**Worked example: the strain along [11-20] under uniaxial stress at which SiGe2 (P3m1) reaches a given volume per atom**

We wish to know the strain along [11-20] under uniaxial stress at which the volume per atom of SiGe2 (P3m1) comes to 22.191 Å³, give or take 0.030 Å³. Calculations with PBEsol, carried out in GPAW 26.7.0, will settle the question. The settings at which a run can be made are -2, -1, 0, +1 and +2 %, and none besides.

The first run, at -2 %, gives 21.639 Å³.

It is known that stretching a crystal usually gives it more volume. With the present result too low, that points us towards -1 %, and the calculation there gives 21.774 Å³.

A straight line through the last two runs reaches the target at about +2.1 %. The nearest available setting is +2 %, which gives 22.170 Å³.

This is within the tolerance, so the search stops here.